We search 11 films with (110) faces for an ionisation energy of 5.466 eV within 0.090 eV, running r2SCAN in GPAW for one candidate after another. Before these calculations, all structures had been relaxed with PBEsol. Previous calculations provide the band gap of every candidate, as listed below.

```
candidate     crystal structure                    film  band gap (eV)
CsCl(110)             CsCl type                  23.0 Å            5.3
InCuSe2(110)              I-42d                  10.2 Å            0.8
GaAs(110)           zinc blende                  18.1 Å            1.2
HfSnS4(110)                   –   8 Å, S at the surface            1.2
GaBi(110)                     –  9 Å, Bi at the surface            0.3
GaCuSe2(110)              I-42d                   7.9 Å            1.4
PbTe(110)             rock salt                   9.1 Å            1.1
BP(110)             zinc blende                  14.4 Å            0.6
Cd2TeSe(110)                  –  9 Å, Se at the surface            1.6
BiVO4(110)             I4_1/amd                  10.3 Å            2.8
YScN2(110)               P4/mmm                  11.7 Å            0.4
```

The choice of candidate follows a trend seen in earlier results for films with (110) faces: a larger band gap mostly comes with a higher ionisation energy.

1. We start with YScN2(110). Its ionisation energy comes out as 3.295 eV.
2. The value falls short. BiVO4(110), with a larger band gap of 2.8 eV, is tried next and gives 7.904 eV.
3. The result is above the target. We move to a smaller band gap and try BP(110) (0.6 eV), which gives 5.689 eV.

The search ends here without a match. The results so far and the search rule put the wanted crystal at a band gap between 0.4 eV and 0.6 eV, but none of the untried candidates falls in that range. The closest result was that of BP(110), at 5.689 eV.